The task is to find, among 12 crystals that contain cadmium, one with a mean nearest-neighbour distance of 2.6964 Å within 0.0200 Å. The mean nearest-neighbour distance is calculated with r2SCAN+D4 in the unnamed plane-wave code, candidate by candidate.

For guidance, the table gives the mean atomic mass of every candidate, already known.

| candidate | structure | mean atomic mass (u) |
|---|---|---|
| Mg2Cd3S5 | I-4m2 | 54.61 |
| CdSe | P4/nmm | 95.69 |
| Cd3Hg3Te3SeS2 | Cm | 122.07 |
| Mg3Zn2CdSe6 | P3m1 | 65.83 |
| MgCdI4 | C2/m | 107.39 |
| ZnCd2S3 | Imm2 | 64.40 |
| ZnCd3S4 | P-43m | 66.36 |
| MgZnCd2S4 | Pm | 55.34 |
| AlGa2Cd3Bi3Te3 | Cm | 126.12 |
| MgCd5Te4Se2 | P3m1 | 104.56 |
| Mg2CdHg2Te5 | C222 | 120.02 |
| Mg2Cd3Se5 | I-4m2 | 78.07 |

For crystals that contain cadmium, earlier results link a higher mean atomic mass mostly to a larger mean nearest-neighbour distance. The next candidate is chosen accordingly.

The first candidate is MgCdI4, with a mean nearest-neighbour distance of 2.9462 Å.

Since the value is too high, we pick ZnCd3S4, whose mean atomic mass is lower at 66.36 u. The result is 2.4155 Å.

The last two results, joined by a straight line, point to a mean atomic mass near 88.08 u. Among those left, CdSe at 95.69 u is closest, and it gives 2.7205 Å.

Too high. We move to a lower mean atomic mass and take Mg2Cd3Se5 (78.07 u), which gives 2.5980 Å.

With all four runs done, the search has not reached its target of 2.6964 Å. The mean atomic mass sought should fall between 78.07 u and 95.69 u, as the results and the search rule indicate, but the untried candidates all lie outside that range. The closest value, 2.7205 Å, belongs to CdSe.